Which of 8 crystals that contain oxygen has a band gap of 2.466 eV, within 0.090 eV? The band gap is calculated with PBE in VASP, one candidate at a time.

The known mean atomic masses of the candidates are listed below.

| candidate | structure | mean atomic mass (u) |
|---|---|---|
| Mg2ZnCdO4 | R3m | 36.3 |
| KSc2TaO6 | P4mm | 40.6 |
| Tl2Cd2CuO6 | I4/mmm | 72.1 |
| TiSnO4 | P-4m2 | 38.4 |
| HfTi2TaO8 | Pmmm | 48.6 |
| Ta3Nb3S4O4 | Pm | 72.4 |
| La2TiAl3O9 | Cmmm | 36.7 |
| NaNO2 | Imm2 | 17.2 |

Earlier results for crystals that contain oxygen show that those with a higher mean atomic mass mostly have a smaller band gap. This guides the choice of the next candidate. For a start, Tl2Cd2CuO6 is taken. Its band gap is 0.000 eV. Since the value is too low, Mg2ZnCdO4 is chosen next for its lower mean atomic mass, 36.3 u. It gives 1.359 eV. That is too low, so the next candidate has a lower mean atomic mass: NaNO2, with 17.2 u. It gives 2.450 eV. This crystal is the one that was looked for, and the search ends after three runs.